## Adjusting pressure to reach a target volume per atom for Sc (hcp)

At which pressure does the volume per atom of Sc (hcp) reach 22.293 Å³, within 0.100 Å³? I answer this with PBEsol calculations in the unnamed plane-wave code. Calculations can be run at 0, 1.5, 3 and 4.5 GPa, but not at values in between or beyond these.

At 1.5 GPa, the first calculation yields 23.071 Å³. At this point the result was too high. It is known that pressure lowers the volume per atom, so the next run used 4.5 GPa and gave 22.065 Å³. The results at 1.5 GPa and 4.5 GPa bracket the target. A run at 3 GPa, in between, gives 22.544 Å³. Neither 3 GPa nor 4.5 GPa is close enough, although the target of 22.293 Å³ lies between their results and no setting sits between them. The better of the two is 4.5 GPa at 22.065 Å³. Drawing a straight line between the two results, I estimate about 3.8 GPa.